We searched 8 films with (11-20) faces for one with a net spin moment per atom of 0.97 μB, to within 0.04 μB. Candidates were calculated one after the other with LDA in GPAW. The crystal structures used here had been relaxed beforehand with PBE. The following table lists the density of states near the Fermi level of each candidate, taken from earlier calculations.

| candidate | crystal structure | film | DOS within 0.2 eV of the Fermi level (states/eV per atom) |
|---|---|---|---|
| Co3Ag2Rh(11-20) | – | 8 Å, Rh at the surface | 1.386 |
| Co3Ag2Pd(11-20) | – | 8 Å, Pd at the surface | 1.254 |
| FeCo(11-20) | R-3m | 7.6 Å | 1.288 |
| Co3Ag2Ru(11-20) | – | 8 Å, Ru at the surface | 1.378 |
| TiMnSb2(11-20) | P-3m1 | 8.0 Å | 0.804 |
| CoAg(11-20) | WC type | 6.8 Å | 1.248 |
| AlCo(11-20) | R-3m | 5.4 Å | 1.049 |
| Ti5Se2S3(11-20) | – | 8 Å, Se at the surface | 1.011 |

In earlier results for films with (11-20) faces, the density of states near the Fermi level and the net spin moment per atom mostly rise together, so that a higher density of states near the Fermi level goes with a larger net spin moment per atom. We use this to pick candidates.

1. The first candidate is Co3Ag2Ru(11-20), whose net spin moment per atom comes out as 1.25 μB.
2. Too high a value calls for a lower density of states near the Fermi level. The next candidate is FeCo(11-20), at 1.288 states/eV per atom, and it gives 2.10 μB.
3. Here the rule of thumb does not hold: FeCo(11-20) moves the result away from the target. Other factors besides the density of states near the Fermi level evidently matter, and the search continues. Since the result is too high, we moved to a lower density of states near the Fermi level and calculated TiMnSb2(11-20) (0.804 states/eV per atom), obtaining 0.96 μB.

That matches the target of 0.97 μB, so this is the crystal sought, found after three runs.